### Screening crystals that contain selenium for a target maximum zone-centre phonon frequency without LO shift

Goal: find one of 10 crystals that contain selenium with a maximum zone-centre phonon frequency without LO shift of 3258.67 cm⁻¹, within 100.00 cm⁻¹. Candidates are calculated one by one with HSE06+D3(BJ) in the unnamed plane-wave code.

Each candidate's mean atomic mass is already known. It is listed below.

```json
[
  {"candidate": "Ga4Te3Se", "structure": "Pm", "mean atomic mass (u)": 93},
  {"candidate": "GaInSeS2", "structure": "Cmc2_1", "mean atomic mass (u)": 66},
  {"candidate": "GaSe", "structure": "C2/m", "mean atomic mass (u)": 74},
  {"candidate": "In2Se3", "structure": "Cmc2_1", "mean atomic mass (u)": 93},
  {"candidate": "H3SeC4", "structure": "P2_1/c", "mean atomic mass (u)": 16},
  {"candidate": "La2SeCl2F2", "structure": "R-3m", "mean atomic mass (u)": 67},
  {"candidate": "PH2SeC8F3", "structure": "P-1", "mean atomic mass (u)": 18},
  {"candidate": "HgSe", "structure": "P3_221", "mean atomic mass (u)": 140},
  {"candidate": "Zn2SiGeSe6", "structure": "R3", "mean atomic mass (u)": 71},
  {"candidate": "SeO2", "structure": "Aea2", "mean atomic mass (u)": 37}
]
```

Earlier results for crystals that contain selenium show that those with a higher mean atomic mass mostly have a lower maximum zone-centre phonon frequency without LO shift. This guides the choice.

First we calculate SeO2. The maximum zone-centre phonon frequency without LO shift is 975.31 cm⁻¹. This falls short. The next candidate, H3SeC4, has a lower mean atomic mass of 16 u. Its result is 3260.96 cm⁻¹. This crystal is the match. The search took two runs.